The goal is to find, among 12 crystals of space group P3m1, a crystal with a lattice thermal conductivity at 300 K of 13.69 W/(m K). A deviation of 2.00 W/(m K) is accepted. The lattice thermal conductivity at 300 K of each candidate is computed separately with PET-OMat-S in UPET. The known mean atomic mass of each candidate is given in the following table.

| candidate | mean atomic mass (u) |
|---|---|
| Mg2ZnCdTe4 | 92.1 |
| AlGaInAs3 | 72.7 |
| AlGa2SbAs2 | 73.0 |
| Al3GaIn2N6 | 38.7 |
| Al3GaIn2Sb6 | 92.6 |
| ZnCd3Te4 | 114.1 |
| GaIn3As4 | 89.2 |
| Al3Ga2InN6 | 34.9 |
| MgCdSeS | 61.9 |
| MgCd3Te2Se2 | 96.8 |
| Al2InP3 | 43.6 |
| MgZnSe2 | 61.9 |

For crystals of space group P3m1, earlier results link the mean atomic mass and the lattice thermal conductivity at 300 K. Where the mean atomic mass is higher, the lattice thermal conductivity at 300 K is mostly lower. This guides the selection.

The calculation for Mg2ZnCdTe4 comes first. It yields 4.12 W/(m K). This is too low. A crystal with a lower mean atomic mass is next: GaIn3As4, with 89.2 u. It gives 12.49 W/(m K). GaIn3As4 gives 12.49 W/(m K), which meets the target. Two runs were made in all.